For MnFe2Ni9 (P4/mmm), which biaxial strain in the (110) plane gives a density of 8.709 g/cm³, within 0.040 g/cm³? We answer this with calculations in Quantum ESPRESSO, using PBEsol. Runs are possible at -1.5, 0, +1.5 and +3 % and at no other settings.

The search starts at 0 %. The result there is 9.007 g/cm³. The value so far is too high. Since stretching a crystal usually lowers its density, the next setting to try is +1.5 %, which gives 8.825 g/cm³.

A straight line through the last two runs reaches the target at about +2.5 %. The nearest available setting is +3 %, which gives 8.638 g/cm³. Since +1.5 % and +3 % are adjacent settings whose results lie on opposite sides of 8.709 g/cm³, and neither is close enough, no setting satisfies the tolerance. The best available is +3 %, which gives 8.638 g/cm³. Linear interpolation suggests the target would lie at about +2.4 %.

The table below lists every run described above, in the order in which it was carried out.

| strain (%) | density (g/cm³) |
|---|---|
| 0 | 9.007 |
| 1.5 | 8.825 |
| 3 | 8.638 |